**Finding the pressure that gives InBSb2 (P3m1) a chosen change in volume per atom**

My aim was to find the pressure for which the change in volume per atom of InBSb2 (P3m1) comes to -4.0 % with an accuracy of 0.5 %. I did this with PBE in the unnamed plane-wave code. The settings available to me were 1.5, 3, 4.5 and 6 GPa, and no others.

I began with a run at 4.5 GPa, which gave -7.8 %.

The value was below the target, but with only one run I did not know in which direction to change the setting. I therefore tried 6 GPa next and got -13.8 %.

The straight line through the two most recent points meets the target at about 3.6 GPa, so I chose 3 GPa as the nearest possible setting. This gave -5.5 %.

The value was getting closer but had not reached the target yet. I therefore tried 1.5 GPa, a bit further on, which gave -3.0 %.

Neither 1.5 GPa nor 3 GPa gives a result within the tolerance of the target, although the target of -4.0 % lies between their results and the two settings are neighbours. The best I could get was -3.0 % with 1.5 GPa. A straight line between the two results reaches the target at roughly 2.1 GPa.